Identification of a crystal with a given minimum direct gap among crystals that contain silicon

The aim is to identify, among 9 crystals that contain silicon, a crystal with a minimum direct gap within 0.10 eV of 2.97 eV. The minimum direct gap is obtained with LDA+U in SIESTA for a single candidate at a time. Structural relaxation preceded these calculations and was carried out with PBEsol.

Each candidate is listed below with its mean atomic mass, a quantity already known:

```
candidate  structure  mean atomic mass (u)
HfTiSi2O8      I-4m2                 34.21
TiSi2O6         C222                 22.23
ZrSi2O6         C222                 27.04
HfSi2GeO8      I-4m2                 36.27
MgSiO3          C2/c                 20.08
ZrHfSi2O8      I-4m2                 37.82
MgSiO3           R32                 20.08
CdSiO3           R32                 37.70
ZnSiO3           R32                 28.29
```

Earlier results for crystals that contain silicon show that those with a higher mean atomic mass mostly have a smaller minimum direct gap. This guides the choice of candidates.

MgSiO3 (R32) is calculated first and gives 5.30 eV.

As the result exceeds the target, the next candidate should have a higher mean atomic mass. HfTiSi2O8, with 34.21 u, gives 2.98 eV.

The target is reached by HfTiSi2O8, with 2.98 eV. A total of two runs was needed.